Our aim was to locate the thickness of a film with (11-20) faces at which Al2Ni (P-3m1) has a mean nearest-neighbour distance of 2.4279 Å, allowing a deviation of 0.0020 Å, and we did this through a series of PBE calculations in CP2K 2026.2. Our runs are restricted to 5.6, 7, 8.3 and 9.7 Å, which means any answer must come from among these points.

We began at 7 Å and obtained 2.4177 Å.

Since the value was below the target and one run alone gave no indication of direction, we tried 5.6 Å next and obtained 2.3914 Å.

The value moved away from the target, so we went back past the earlier setting to 8.3 Å and obtained 2.4278 Å.

The result matches the target of 2.4279 Å within the tolerance, and with three runs made the search was finished.